Screening crystals that contain tantalum by degree of spin polarisation near the Fermi level

Using PBE+D3(BJ) in GPAW, we search 10 crystals that contain tantalum for one with a degree of spin polarisation near the Fermi level of 43 %, allowing a deviation of 1 %. Candidates are calculated one at a time.

For every candidate, the mean atomic mass is already known. It is given in the following table.

| candidate | structure | mean atomic mass (u) |
|---|---|---|
| TaFeP2Cl2 | P-6m2 | 61.61 |
| TaVTe4 | P2/m | 123.72 |
| HfTaVTe6 | P3m1 | 130.66 |
| TaVSnS6 | P312 | 60.33 |
| TaMnS4 | P-6m2 | 60.69 |
| TaReSe2S2 | P-6m2 | 98.20 |
| TaFeS4 | P3m1 | 60.84 |
| HfTaVS6 | P3m1 | 66.97 |
| TaReTeSe3 | P3m1 | 121.95 |
| TaReSe4 | P-6m2 | 113.84 |

Earlier results for crystals that contain tantalum show that those with a higher mean atomic mass mostly have a lower degree of spin polarisation near the Fermi level. We use this to guide the choice of the next candidate.

The first candidate is TaFeP2Cl2, with a degree of spin polarisation near the Fermi level of 15 %. Since the result is below the target, we look for a lower mean atomic mass. TaVSnS6, at 60.33 u, gives 59 %. Too high. The next choice is TaFeS4, with a higher mean atomic mass of 60.84 u, and it yields 45 %. After three runs, the search ends without a match. From the results so far and the rule that guided the search, the crystal we are looking for should have a mean atomic mass between 60.84 u and 61.61 u. However, none of the untried candidates falls in that range. The closest result was that of TaFeS4, at 45 %.